The goal is a maximum atomic spin moment of 1.474 μB, within 0.100 μB. The candidates are 13 crystals that contain gold. We compute them one by one using LDA in GPAW.

From earlier calculations, we already know the density of states near the Fermi level of each candidate. Here they are.

```
candidate,DOS within 0.2 eV of the Fermi level (states/eV per atom)
Co3Au3Sn2 (R3m),0.9
Mn2CoAuO4 (Pmmm),0.4
NiAu (P6/mmm),1.0
MnAu (CsCl type),0.7
LiCdCo4Au2 (Pmmm),1.2
VAu3 (Cu3Au type),0.9
La2CoAuSb4 (P-4m2),0.7
Co3Au (Cu3Au type),1.1
MnAu2Sn (Heusler),0.3
MnAlAu2 (Heusler),0.4
Ni3Au (Cu3Au type),1.7
Mn2AuPd (Heusler),0.7
VMn2AuO4 (Pmmm),0.5
```

Earlier results give us a hint for crystals that contain gold. Those with a higher density of states near the Fermi level mostly have a smaller maximum atomic spin moment. We let this guide the choice. We calculate Co3Au first and get 1.613 μB. The result is too high, so the next density of states near the Fermi level should be higher. LiCdCo4Au2 has 1.2 states/eV per atom. It gives 1.523 μB. This is close enough to 1.474 μB. So this crystal is the one we wanted.